## Density among crystals of space group P2/m that contain platinum

Given 9 crystals of space group P2/m that contain platinum, we look for one whose density equals 8.1 g/cm³ within 0.3 g/cm³, calculating candidates one by one with SevenNet-l3i5 in SevenNet 0.13.0. Known values of the mean atomic mass for the candidates are as follows.

| candidate | mean atomic mass (u) |
|---|---|
| Al7Co5Pt2 | 62.4 |
| Al7Co3Ni2Pt2 | 62.4 |
| Mn3Co2Pt5 | 125.8 |
| FeCo2Pt | 92.2 |
| Ni2PtSi4Ge | 62.2 |
| Co2CuPt | 94.1 |
| CoNi2Pt | 92.8 |
| FeCoNiPt | 92.1 |
| CoPt | 127.0 |

In earlier results for crystals of space group P2/m that contain platinum, crystals with a higher mean atomic mass mostly have a higher density. This rule, which applies to crystals of space group P2/m that contain platinum, directs the search.

The first candidate is Mn3Co2Pt5. Its density comes out as 14.9 g/cm³.

The result exceeds the target. We therefore choose Al7Co5Pt2, whose mean atomic mass is lower (62.4 u), and obtain 8.3 g/cm³.

The result meets the target of 8.1 g/cm³, so this is the crystal that was looked for.